Target: a minimum direct gap of 0.72 eV for GaAlAs2 (P-4m2), within 0.01 eV. Setting: biaxial strain in the (110) plane. Method: LDA in FLEUR. For the record, PBE was used to relax the crystal structures before these values were calculated. Runs can be done only at -3, -1.5, 0, +1.5 and +3 %, and at no other settings.

The search opens with a run at 0 %. The result is 0.65 eV.

Since the result is below the target and one run cannot show the way, the next run is at +1.5 %. It comes out at 0.45 eV.

Since the last step made things worse, we switch to -3 %, on the opposite side. The result is 0.72 eV.

That is within tolerance of the target, so the search stops here after three runs.